# Tuning the mean nearest-neighbour distance of TiBe (CsCl type) by share of Be replaced by Ga

For TiBe (CsCl type), the mean nearest-neighbour distance depends on the share of Be replaced by Ga. This search finds the share of Be replaced by Ga that gives a mean nearest-neighbour distance of 2.6569 Å, within 0.0200 Å. The calculations are done with PBEsol in GPAW 26.7.0. Calculations are restricted to the settings 0, 33.3, 66.7 and 100 %.

At 100 %, the first run gives 2.7115 Å. The first run used the setting at one end of the range, and its value is too high. Only settings on one side of it remain. The next run uses 33.3 %. It gives 2.5525 Å.

A linear estimate from the last two runs puts the target near 77 %. The closest setting that can be used is 66.7 %. It gives 2.6215 Å. For 66.7 % and 100 %, the two results lie on opposite sides of 2.6569 Å. These settings are neighbours, so no setting in between can be tried. Neither result is within the tolerance. The closer one is 2.6215 Å, from 66.7 %. Linear interpolation gives an estimate of about 80 %.